# Finding the biaxial strain in the (100) plane that gives MnFeNi5Pt (P4/mmm) a chosen density

In this example we want to find the biaxial strain in the (100) plane at which the density of MnFeNi5Pt (P4/mmm) comes to 10.75 g/cm³, within 0.02 g/cm³. We answer this with calculations using PET-OMat-S in UPET. Only -3, -2, -1 and 0 % are available as settings for the runs, and any answer must be chosen from among them.

At 0 %, the starting point of the search, the result is 10.52 g/cm³. Since the result so far is too low and since stretching a crystal usually lowers its density, the sensible next step is -2 %. Running it gives 10.80 g/cm³.

Because the target is somewhere between the values at -2 % and 0 %, the next step is -1 %, which yields 10.71 g/cm³. The target 10.75 g/cm³ lies between the results for -2 % and -1 %, which are neighbouring settings, yet neither result falls within the tolerance. The closer of the two is -1 %, with 10.71 g/cm³. A straight line between the two results would reach the target at about -1.4 %.